### BaSr2Ti3O9 (P-3m1): search over strain along [11-20] under uniaxial stress for a target minimum direct gap

Using r2SCAN in VASP 6.6.1, I vary the strain along [11-20] under uniaxial stress until the minimum direct gap of BaSr2Ti3O9 (P-3m1) is 2.37 eV to within 0.01 eV. The settings open to me are 0, +0.8, +1.6 and +2.4 %, and nothing else.

First setting tried: 0 %. Result: 2.46 eV. My starting point was already at the end of the range, and the result there was too high. That leaves only one direction to go, so the next run was +1.6 %, which gave 2.40 eV. By a straight line through the last two results, the target lies at about +2.40 %. I ran the nearest setting, +2.4 %, and got 2.37 eV. That matches 2.37 eV within tolerance. Done.

I list every run so far below, in the order in which it was made.

| strain (%) | minimum direct gap (eV) |
|---|---|
| 0 | 2.46 |
| 1.6 | 2.40 |
| 2.4 | 2.37 |